At which biaxial strain in the (010) plane does the band gap of Al5In3Sb8 (Cm) come to 0.519 eV, within 0.030 eV? This question is answered here with PBEsol calculations in the unnamed code. Only the settings 0, +1, +2 and +3 % were available for the runs.

Starting at 0 %, the calculation returns 0.695 eV. Run one used an end setting and came out too high. That leaves settings on one side only. Next is +1 %, which gives 0.524 eV. That is within the tolerance, so this run concluded the search.